To find a crystal with a longitudinal speed of sound of 6.924 km/s, within 0.070 km/s, candidates from a set of 12 crystals that contain aluminium are calculated one by one. The calculations use LDA in GPAW 26.7.0. The following table collects the mean nearest-neighbour distance of the candidates, as found in earlier calculations.

| candidate | structure | mean nearest-neighbour distance (Å) |
|---|---|---|
| Al4CoOs3 | Im-3m | 2.5476 |
| AlRh | CsCl type | 2.5611 |
| Al2CoRu | P4/mmm | 2.4849 |
| GaAlP2 | P3m1 | 2.3514 |
| Al2InAs2P | I-4m2 | 2.4368 |
| TiAlCu | I4mm | 2.5574 |
| AlNiCu | Imm2 | 2.4558 |
| AlAs | wurtzite | 2.4380 |
| AlCo3 | Cu3Au type | 2.4526 |
| LiAlSe2 | R-3m | 2.5793 |
| AlGaIn2Sb4 | P-42m | 2.6754 |
| TiAlAu | half-Heusler | 2.5947 |

Within crystals that contain aluminium, previous results show an opposite trend between the two properties: as the mean nearest-neighbour distance increases, the longitudinal speed of sound mostly decreases. The next candidate is chosen with this in mind. Al4CoOs3 is calculated first, with a result of 5.839 km/s. Too low, so the next choice is AlAs, whose mean nearest-neighbour distance is smaller (2.4380 Å). The result is 5.837 km/s. Against the rule of thumb, the result moved away from the target with AlAs. The mean nearest-neighbour distance does not account for everything, so the search goes on. To bring the result up, the search picks a crystal with a smaller mean nearest-neighbour distance: GaAlP2 (2.3514 Å). It gives 6.895 km/s. This is the crystal that was looked for, found after three runs.